You want to know what strain along [0001] under uniaxial stress brings the maximum zone-centre phonon frequency without LO shift of GdGa3O6 (R3) to 711 cm⁻¹, give or take 1 cm⁻¹. I find out with HSE06 in the unnamed code. The available runs cover -2.4, -1.2, 0, +1.2 and +2.4 %, with nothing in between.

At +1.2 %, the first run comes out at 693 cm⁻¹. Too low so far, and one point does not show which way to move. A second run at -1.2 % gives 705 cm⁻¹. The linear estimate from the last two runs puts the target at about -2.4 %. At -2.4 %, the closest setting I can use, the value is 711 cm⁻¹. It falls within the tolerance, which ends the search after three runs.

For reference, this table collects every run from the text above, in the order in which I ran them.

```
strain (%),"max. phonon at Γ, no LO shift (cm⁻¹)"
1.2,693
-1.2,705
-2.4,711
```